The task is to find, among 12 crystals of space group Cm that contain germanium, a crystal whose maximum zone-centre phonon frequency without LO shift is 287.7 cm⁻¹ within 30.0 cm⁻¹. We use PET-MAD-S 1.6 in UPET and calculate one candidate after the other.

The table below lists the mean atomic mass of each candidate, which is already known.

| candidate | mean atomic mass (u) |
|---|---|
| VW2Si3Ge3 | 80.1 |
| Ge7Pb3 | 113.0 |
| GeSnSb2Te5 | 119.2 |
| Si5Ge4SnC2 | 47.8 |
| HfSi3Ge2C2 | 54.0 |
| Ge4As2IBr | 80.9 |
| TaWSi3Ge | 86.9 |
| Si5GePb2 | 78.4 |
| Si4GeC5 | 24.5 |
| Si9GeC4 | 26.7 |
| Si3Ge2PbC2 | 57.6 |
| Li4Cu3Au3Ge2 | 79.5 |

Earlier results for crystals of space group Cm that contain germanium show that those with a higher mean atomic mass mostly have a lower maximum zone-centre phonon frequency without LO shift. We use this to guide the choice.

1. First we calculate HfSi3Ge2C2 and obtain 884.8 cm⁻¹.
2. The value is too high, so we choose GeSnSb2Te5, which has a higher mean atomic mass of 119.2 u. The calculation gives 146.1 cm⁻¹.
3. Fitting a straight line through the last two results, the target lies near a mean atomic mass of 106.7 u. So we try Ge7Pb3, with a mean atomic mass of 113.0 u, and obtain 259.7 cm⁻¹.

The result is within the tolerance, and this crystal is the one the search was after.